### Matching a required Young's modulus within crystals of space group P-3m1

The Young's modulus is to be calculated, candidate by candidate, for 10 crystals of space group P-3m1 until one matches 111 GPa within 8 GPa. All runs use MACE-MPA-0 in MACE. The candidates and their volume per atom, as obtained in earlier calculations, are:

```
candidate,volume per atom (Å³)
Ba3Zr2SnO9,15.14
AlInCu2O4,12.27
Na3TaNb2O9,12.80
Y2O3,13.86
LaScMn2O6,13.08
AlGa4In3O12,11.51
Hf2NbO6,10.80
VMnAs2,15.85
AlGa2N3,9.27
HfTa2C3,11.53
```

Guided by earlier results for crystals of space group P-3m1, in which the Young's modulus is mostly lower where the volume per atom is larger, the search proceeds accordingly.

The search begins with Ba3Zr2SnO9. Its calculated Young's modulus is 210 GPa.

Too high: the next candidate needs a larger volume per atom. VMnAs2, at 15.85 Å³, yields 117 GPa.

With the target of 111 GPa met, this crystal is the one sought, found after two runs.